Using PBEsol in the unnamed plane-wave code, I searched for the pressure at which MgB2 (P6/mmm) has a product of resistivity and mean free path of 8.698 ×10⁻¹⁶ Ω m², to within 0.040 ×10⁻¹⁶ Ω m². The available runs cover 0, 5, 10 and 20 GPa and nothing in between.

The first run, at 0 GPa, gives 8.965 ×10⁻¹⁶ Ω m².

My first run used a setting at one end of the available range, and the value came out too high. That left only the settings on one side. I ran 5 GPa next, and it gave 8.720 ×10⁻¹⁶ Ω m².

That is close enough, so no further runs were needed.